Our aim is to tune the pressure until the volume per atom of CsGaSeO (Pmm2) equals 24.377 Å³ within 0.040 Å³, with every step computed using PBEsol in VASP 6.6.1. Runs can be made at 0, 0.5, 1 and 1.5 GPa, but not at values in between or beyond these.

The first run, at 0 GPa, gives 24.964 Å³. The result up to this point is too high. It is known that pressure lowers the volume per atom, so the setting has to be shifted accordingly, and with 1 GPa the calculation gives 24.396 Å³. This lies within the tolerance of the target, so the search ends here.